The target is a transverse speed of sound of 2.225 km/s, within 0.050 km/s, among 11 crystals of space group P4/mmm that contain tellurium. Calculations with PBEsol in GPAW 26.7.0 were done for one candidate at a time. The table below gives the mean atomic mass of every candidate, which was known beforehand.

| candidate | mean atomic mass (u) |
|---|---|
| WTeO6 | 50.9 |
| HgPbTe2 | 165.7 |
| Sn4Te3Se | 117.1 |
| Ca2TeSe | 71.7 |
| CaSnTe2 | 103.5 |
| SrMgTe2 | 91.8 |
| Ge2TeSe | 88.0 |
| SnPb3Te3Se | 150.3 |
| Pb4Te3Se | 161.3 |
| HgCdTe2 | 142.1 |
| HfTeF2 | 86.0 |

In earlier results for crystals of space group P4/mmm that contain tellurium, the mean atomic mass and the transverse speed of sound mostly move in opposite directions, with a higher mean atomic mass going with a lower transverse speed of sound, and this guided the choice. I began with Pb4Te3Se, which gives 1.827 km/s. As this is too low, a crystal with a lower mean atomic mass was needed, and HgCdTe2, at 142.1 u, gives 1.615 km/s. This is further from the target than before, despite the mean atomic mass of HgCdTe2, so the mean atomic mass alone cannot guide the search. I carried on nonetheless. Since the result is too low, I moved to Sn4Te3Se, whose mean atomic mass is lower at 117.1 u, and this gives 2.140 km/s. Based on a straight line through the last two results, the mean atomic mass needed is about 113.1 u. The closest remaining candidate is CaSnTe2 (103.5 u), giving 2.091 km/s. The result for CaSnTe2 moved away from the target, against the rule of thumb, so the mean atomic mass is clearly not all that matters. The search continues below. Since the result is too low, I moved to SrMgTe2, whose mean atomic mass is lower at 91.8 u, and this gives 2.210 km/s. This is close enough to 2.225 km/s to meet the tolerance, so this crystal is the one that was wanted.